# Searching crystals that contain lead for one with the wanted formation energy

The question was which of 13 crystals that contain lead has a formation energy of −0.301 eV/atom, to within 0.040 eV/atom. I calculated the formation energy for one candidate at a time with PET-OMat-S in UPET. Earlier calculations already give us the mean nearest-neighbour distance for every candidate, listed here:

\begin{tabular}{lrr}
\hline
candidate & structure & mean nearest-neighbour distance (Å) \\
\hline
Sn3PbSe3S & P4/mmm & 3.023 \\
Ge2SnPbAs2P2 & Cm & 2.575 \\
Si3Ge5Pb3C & P3m1 & 2.432 \\
Si2PbC3 & I-4m2 & 1.974 \\
Pb2BiAsS6 & C2/m & 2.576 \\
Pb8Te3SeS4 & Pm & 3.024 \\
GdHgPb & P6\_3/mmc & 3.152 \\
Zn4PbS5 & I4/mmm & 2.479 \\
Cd3PbS4 & Amm2 & 2.607 \\
V3Mn3SnPb & P3m1 & 2.532 \\
Zn3Pb2SeS4 & Imm2 & 2.529 \\
Pb2TeSe & Cm & 3.120 \\
ZnPbS2 & P4/mmm & 2.808 \\
\hline
\end{tabular}

I chose candidates with one trend in mind: in earlier results for crystals that contain lead, those with a larger mean nearest-neighbour distance tend to have a lower formation energy. Sn3PbSe3S was calculated first and gave a formation energy of −0.455 eV/atom. With the result too low, I turned to ZnPbS2, which has a smaller mean nearest-neighbour distance (2.808 Å), and obtained −0.322 eV/atom. This crystal fits the target, so no further candidates needed checking.